### Searching crystals of four elements for a wanted minimum direct gap

Which of 12 crystals of four elements has a minimum direct gap of 2.191 eV, within 0.200 eV? The minimum direct gap is calculated with HSE06 in VASP, one candidate at a time.

For each candidate, the volume per atom was obtained in earlier calculations. The values are collected here.

```
candidate           volume per atom (Å³)
BaCaSn2O6 (P4/mmm)                13.480
Mg2ZnCdTe4 (Cm)                   32.886
BaSrSnO4 (Cmc2_1)                 15.628
CdHgSeS (P3m1)                    27.508
Ga4InSb4P (I-4)                   27.965
Sc2AlInN4 (P2/m)                  10.925
Zn2AlPN4 (I-4)                    10.382
AlGa3Ag4Se8 (C2)                  24.988
GaCd2AuS4 (I-42m)                 23.362
Zn2Cd2SeS3 (R3m)                  23.495
Ca2ScTaO6 (Fm-3m)                 12.855
Al4CSN2 (I-42m)                   12.552
```

Among crystals of four elements, earlier results show that a larger volume per atom mostly goes with a smaller minimum direct gap. We use this to choose the next candidate.

As a first candidate, BaSrSnO4 gives 4.533 eV.

With the value above the target, Ga4InSb4P is chosen for its larger volume per atom of 27.965 Å³. It yields 0.863 eV.

The last two results, joined by a straight line, point to a volume per atom of about 23.501 Å³. Of those left, Zn2Cd2SeS3 with 23.495 Å³ is nearest. It yields 2.204 eV.

Since the result lies within the tolerance, the search is over and this crystal is the one sought.